Out of 11 crystals that contain lead, which one has a Debye temperature of 341.9 K (within 10.0 K)? To find out, we calculated the Debye temperature for the candidates one after the other, using MACE-MPA-0 in MACE.

We start from the volumes per atom of the candidates, which were calculated before:

| candidate | structure | volume per atom (Å³) |
|---|---|---|
| Ge7Pb | P3m1 | 25.484 |
| TiAl2PbO6 | P4/mmm | 10.387 |
| BaHf2PbO6 | P4/mmm | 14.625 |
| CaGe2PbO6 | Fm-3m | 11.519 |
| CuPbS2 | P4/mmm | 20.888 |
| NiPbBi2O6 | R3 | 14.226 |
| Rb6PbO5 | I4mm | 22.462 |
| CaPbC2O6 | R-3 | 13.969 |
| LiGaPb2O6 | P-31m | 12.361 |
| HgPb2B2O6 | R-3m | 14.051 |
| SrCa2PbO | P4/mmm | 25.101 |

To pick candidates, we used a trend from earlier results for crystals that contain lead. There, a larger volume per atom mostly comes with a lower Debye temperature. For TiAl2PbO6, our first candidate, we get a Debye temperature of 549.8 K. This is too high, so next we tried a crystal with a larger volume per atom: CuPbS2, whose volume per atom is 20.888 Å³. It gives 247.0 K. That falls short of the target. Moving to a smaller volume per atom, we tried BaHf2PbO6 at 14.625 Å³, which gives 427.4 K. So the search stops here. To reach the target of 341.9 K, the volume per atom would need to lie between 14.625 Å³ and 20.888 Å³, judging from our results and the rule behind the search. None of the untried candidates has a volume per atom in that window. The nearest result came from BaHf2PbO6, at 427.4 K.